# Matching a wanted density within crystals of space group I4/mmm

Out of 13 crystals of space group I4/mmm, we want the one with a density of 7.18 g/cm³, within 0.20 g/cm³. Candidates are calculated in turn with PBE, using Quantum ESPRESSO 7.5. This table gives the known mean atomic mass for every candidate.

| candidate | mean atomic mass (u) |
|---|---|
| CoNi2Si6 | 38 |
| Sn | 119 |
| AuPdSn | 141 |
| Pb4As | 181 |
| ZrTi2N3 | 38 |
| MgInNi2 | 64 |
| CaCo2Ge2 | 61 |
| Fe3Ni2 | 57 |
| LaCo2P2 | 64 |
| Ni2Si | 48 |
| CoIr2Si6 | 68 |
| Zn2SiO4 | 32 |
| K4I2O | 61 |

For crystals of space group I4/mmm, earlier results point to a pattern: when the mean atomic mass is higher, the density is mostly higher as well. We choose candidates with that in mind.

Starting with AuPdSn, we get 11.97 g/cm³.

Above the target, so a lower mean atomic mass is next: Ni2Si with 48 u. Result: 6.43 g/cm³.

Too low, which points to a higher mean atomic mass. MgInNi2, at 64 u, gives 7.21 g/cm³.

The search stops with this crystal, since it is the one we were looking for.